# Looking through crystals that contain tungsten for a set value of density

Using r2SCAN in the unnamed code, we go through 16 crystals that contain tungsten one at a time, looking for a density of 10.0 g/cm³ within 0.4 g/cm³. The mean atomic mass is already known for every candidate, as listed below.

```
candidate  structure  mean atomic mass (u)
TaW3            Cmmm                 183.1
NiW           P4/mmm                 121.3
TaWSi2Ge2       Cmmm                  94.4
TaWGe4        P4/mmm                 109.2
Ta3WN4         P-6m2                  97.8
ZrNbW2Si4         Pm                  83.0
YWO4            Cmmm                  56.1
NbWC          P4/nmm                  96.3
Ta2WMoN4        Amm2                  87.2
TiWSi2         P-6m2                  72.0
ZrNb2WN4        P3m1                  64.6
TiW7           P-4m2                 166.8
ZrAl2W3C2       P3m1                  90.1
W2MoN3        I4/mmm                  84.3
Ta2IrW        P4/mmm                 184.5
NbW2Si6         C222                  69.9
```

We can use a trend from earlier results. For crystals that contain tungsten, the density is mostly higher where the mean atomic mass is higher.

The first candidate is W2MoN3, and its density comes out as 13.6 g/cm³. Above the target, so we choose ZrNb2WN4, whose mean atomic mass of 64.6 u is lower, and obtain 9.9 g/cm³. This crystal meets the target, and we stop after two runs.